Target: a volume per atom of 9.79 Å³ for Ge3N4 (Fd-3m), within 0.02 Å³, set by biaxial strain in the (001) plane. Runs use PBEsol in the unnamed plane-wave code. The choice of setting is restricted to -1.5, -0.75, 0, +0.75 and +1.5 %.

First run: 0 %, with 9.96 Å³. Because stretching a crystal usually gives it more volume, a value that is too high calls for a move to −0.75 %. That setting gives 9.87 Å³. By a straight line through the last two results, the target lies at about −1.42 %. Run at the nearest setting, −1.5 %: 9.79 Å³. The result is within the tolerance, so the search stops here, after three runs.

All runs described above, in order of execution:

| strain (%) | volume per atom (Å³) |
|---|---|
| 0 | 9.96 |
| −0.75 | 9.87 |
| −1.5 | 9.79 |